The task is to find a crystal with a density of states near the Fermi level of 0.79 states/eV per atom, within 0.03 states/eV per atom, among 11 crystals of space group P4/mmm. The density of states near the Fermi level of each candidate is computed separately with rSCAN in Quantum ESPRESSO. All structures had been relaxed with PBEsol before these calculations were made.

The candidates and their known mean atomic masses:

```
candidate  mean atomic mass (u)
NiPtMo6                   103.7
NiSi                       43.4
MnFe3                      55.6
Fe6NiPt                    73.6
Ta3Ru2                    149.0
MnCo                       56.9
Al3Cu                      36.1
SrCaPI                     71.4
TaNbCo6                    78.4
Y2PCl3                     52.5
Mn2FeNi                    56.1
```

For crystals of space group P4/mmm, earlier results indicate that the density of states near the Fermi level is mostly higher where the mean atomic mass is higher. The choice of candidates follows this trend.

Start with Y2PCl3. The result is 0.17 states/eV per atom. The result falls short of the target. We therefore choose NiPtMo6, whose mean atomic mass is higher (103.7 u), and obtain 0.77 states/eV per atom. The condition is satisfied, and the search is complete after two runs.